### Search among crystals that contain cadmium for a target minimum direct gap

The aim is to identify which of 10 crystals that contain cadmium has a minimum direct gap of 2.4 eV within 0.1 eV. Candidates are calculated one after another with HSE06@PBE in GPAW. Relaxed structures from r2SCAN served as input for the calculations reported here. The candidates are listed below together with their mean atomic mass, which is known beforehand.

```
candidate     structure  mean atomic mass (u)
GaCdS2Cl           P2/m                  56.3
KCdHCO3           P-6m2                  30.4
Cd3HgSe2S2           Cm                  95.0
CdSiP2            I-42d                  50.6
CdF2             P6_222                  50.1
MgZnCd3Te4Se       C222                 101.6
MgZn3Cd2O6           Cm                  45.1
Zn2Cd2Te2SeS       Pmm2                  90.2
CdP2             Pna2_1                  58.1
Zn2CdWO6           Imm2                  52.3
```

For crystals that contain cadmium, it is known from earlier results that a higher mean atomic mass is mostly accompanied by a smaller minimum direct gap. This trend is used to select the next candidate.

The first candidate is MgZnCd3Te4Se, for which a minimum direct gap of 1.7 eV is obtained.

The last result falls short of the target. A candidate with a lower mean atomic mass is therefore calculated: Zn2Cd2Te2SeS (90.2 u), which yields 1.2 eV.

Contrary to expectation, Zn2Cd2Te2SeS gives a value further from the target. This indicates that the mean atomic mass is not all that counts, and further candidates are considered. A lower mean atomic mass is sought in the next candidate because the last result lies below the target. This leads to CdP2, with 58.1 u, which gives 2.4 eV.

This crystal is therefore accepted as the one looked for, and the search is concluded.